Which share of Ge replaced by Si puts the band gap of Ge2N2O (Cmc2_1) at 3.8 eV, within 0.1 eV? Calculations with PBEsol in Quantum ESPRESSO 7.5 settle it. Runs are only available at 0, 25, 50, 75 and 100 %.

The first run, at 75 %, gives 4.2 eV.
That is too high, and one run doesn't tell which way to go, so I tried 100 %: 4.9 eV.
Drawing a straight line through the last two results gives about 61 %. At 50 %, the closest setting, the result is 3.8 eV.
This is within the tolerance, and the search is done.